Finding the share of S replaced by Se that gives KNaH2S2 (Pm) the wanted lattice parameter a

We look for the share of S replaced by Se that gives KNaH2S2 (Pm) a lattice parameter a of 4.07 Å, within 0.01 Å. Each run is a PET-OMat-S+D3(BJ) calculation in UPET. You can run the calculation at 0, 25, 75 and 100 %, but at no other setting.

We start at 25 %. The result is 4.15 Å. The result is above the target. To find the direction, we run at 0 %. This gives 4.07 Å. The result is within the tolerance. The search is done.